### The electron affinity of films with (010) faces and a search for a chosen value

This search asks which of 10 films with (010) faces reaches an electron affinity of 3.17 eV, within 0.08 eV. We use HSE06 in VASP and calculate one candidate at a time.

For each candidate, the band gap is known from previous calculations. These values are collected here.

\begin{tabular}{lrrr}
\hline
candidate & crystal structure & film & band gap (eV) \\
\hline
Mg6Se5S(010) & C2/m & 5.7 Å & 1.02 \\
BaMgF4(010) & Cmc2\_1 & 21.9 Å & 8.57 \\
CdSiN2(010) & Pna2\_1 & 16.7 Å & 2.72 \\
NbAlO4(010) & P2\_12\_12 & 9.9 Å & 3.97 \\
HfO2(010) & Pnma & 9.9 Å & 5.36 \\
Al4GaAsP4(010) & Cm & 5.8 Å & 1.10 \\
Li3AlGa2O6(010) & Cm & 13.8 Å & 3.29 \\
Cu2SiSeS2(010) & Imm2 & 22.0 Å & 1.40 \\
SrZnO2(010) & Pnma & 8.3 Å & 2.94 \\
Mg2CdSeS2(010) & Cmc2\_1 & 10.7 Å & 3.38 \\
\hline
\end{tabular}

To choose among the candidates, we relied on a trend seen in earlier results for films with (010) faces: a larger band gap mostly goes with a smaller electron affinity. The calculation for Al4GaAsP4(010), the first candidate, gives 4.91 eV. That lies above the target, so we move to NbAlO4(010), which has a larger band gap of 3.97 eV. The calculation gives 3.68 eV. Drawing a straight line through the last two results, we expect the target near a band gap of 5.16 eV. The closest remaining candidate is HfO2(010) (5.36 eV), which yields 3.17 eV. That matches the target of 3.17 eV, and so this crystal is the one sought. The search took three runs in total.